# Which pressure gives NaCoO2 (R-3m) the wanted change in volume per atom

I looked for the pressure that brings the change in volume per atom of NaCoO2 (R-3m) to -5.7 %, within 0.3 %, using PBE in SIESTA and trying one setting after another. Bear in mind that the calculations can be set up at 2.5, 5, 7.5 and 10 GPa and at no other settings.

I started at 10 GPa and got -6.2 %.

Because the run at the end of the range already gave too low a value, the remaining candidates all lay on one side of it. Of those, 7.5 GPa was next, and it gave -4.8 %.

The search ended without a match. The target of -5.7 % lies between the results for the neighbouring settings 7.5 GPa and 10 GPa, but neither comes within the tolerance. 10 GPa is the closer one, giving -6.2 %. Interpolating linearly between the two, the target would be reached at about 9.1 GPa.